# Searching crystals of space group Amm2 that contain oxygen for a target effective electron mass

We searched 13 crystals of space group Amm2 that contain oxygen for one with an effective electron mass of 0.83 mₑ, within 0.03 mₑ. Each candidate was calculated in turn with r2SCAN in VASP.

For each candidate, the band gap is known from earlier calculations, as shown in the following table.

| candidate | band gap (eV) |
|---|---|
| ZnCdSi4O10 | 3.3 |
| Li4TeSeO8 | 3.3 |
| ZnCdGe4O10 | 2.0 |
| ZrTiAl4O10 | 3.6 |
| ZnCdSn4O10 | 1.3 |
| AlIn3O4 | 1.8 |
| Ba2SrTi3O9 | 2.5 |
| Ca2TaBiO6 | 3.5 |
| Ca8Bi3AsO2 | 1.3 |
| ScTaGe2O6 | 3.3 |
| Ti2SnPbO6 | 1.9 |
| SnPbBiSbCl2O4 | 2.4 |
| SrTi2PbO6 | 2.6 |

We guided the choice by a trend seen in earlier results for crystals of space group Amm2 that contain oxygen. Those with a larger band gap mostly show a larger effective electron mass.

ZrTiAl4O10 was calculated first. It gives 3.96 mₑ.

The value is too high. The next candidate, ZnCdSn4O10, has a smaller band gap of 1.3 eV and gives 0.23 mₑ.

A straight line through the last two results points to a band gap near 1.7 eV. The nearest candidate left is AlIn3O4 (1.8 eV), and it gives 0.22 mₑ.

AlIn3O4 does not follow the rule of thumb, since its result lies further from the target. The band gap is not the only factor. To raise the result, we chose SnPbBiSbCl2O4, whose band gap is larger (2.4 eV). This gives 0.44 mₑ.

A linear estimate places the target near a band gap of 3.5 eV. The closest remaining candidate is Ca2TaBiO6, with 3.5 eV, which gives 0.84 mₑ.

Its value matches 0.83 mₑ within the tolerance, so this crystal is the one we looked for.